### A scan over the share of Se replaced by S to reach a wanted lattice parameter c for Ga2Se3 (Cc)

We want to find the share of Se replaced by S that brings the lattice parameter c of Ga2Se3 (Cc) to 6.787 Å, give or take 0.020 Å, using PBE in GPAW. Runs can be done at 0, 33.3, 50, 83.3 and 100 %, but not at any setting in between or beyond.

We start at 83.3 % and get 6.476 Å.

That is too low, and one run does not show which way to go, so a second run is made at 33.3 %. It gives 6.631 Å.

Still short of the target in the same direction, we continue to 0 %, which gives 6.774 Å.

This lies within the tolerance, and we stop here after three runs.